The share of Zr replaced by Hf at which the volume per atom of BaZrO3 (cubic perovskite) attains 14.50 Å³, to within 0.01 Å³, is to be determined. For this purpose, calculations are carried out with PBEsol using the unnamed code. The settings open to calculation are restricted to 0, 25, 50 and 75 %.

The starting point is 25 %, for which 14.55 Å³ is found. This value is too high. Since a single run does not show in which direction to proceed, a second run is made at 50 %. It gives 14.49 Å³. The deviation from the target of 14.50 Å³ is within the tolerance, so the search stops here, after two runs in all.